Screening crystals that contain zinc by effective hole mass

Among 12 crystals that contain zinc, the one with an effective hole mass of 1.001 mₑ, within 0.050 mₑ, is sought. The effective hole mass is calculated for one candidate at a time, with optB88-vdW in SIESTA 5.4.2.

The minimum direct gap of each candidate is known from earlier calculations. The values are listed below.

```
candidate	minimum direct gap (eV)
Zn4TeSe3 (R3m)	0.4
MgZnO2 (P-6m2)	2.1
ZnTe (R3m)	1.2
CaZnO2 (P-4m2)	1.8
Mg2Zn3O5 (Imm2)	1.6
Zn2CdSnO4 (Pm)	1.4
Zn6Te2Se3S (P3m1)	0.4
Zn2Cd3HgS6 (P3m1)	0.7
Zn4CdSe2S3 (R3m)	1.3
Ca2ZnCl6 (C2/m)	4.4
ZnSiN2 (R-3m)	2.8
ZnCdSe2 (P-3m1)	0.9
```

Among crystals that contain zinc, a larger minimum direct gap has mostly been found together with a larger effective hole mass. The choice of candidates is guided by this.

For Zn4CdSe2S3, taken first, an effective hole mass of 0.358 mₑ is found. Too low a value is found. Next comes MgZnO2, whose minimum direct gap is larger, at 2.1 eV. The result is 1.034 mₑ. This is the crystal that was looked for, and the search ends.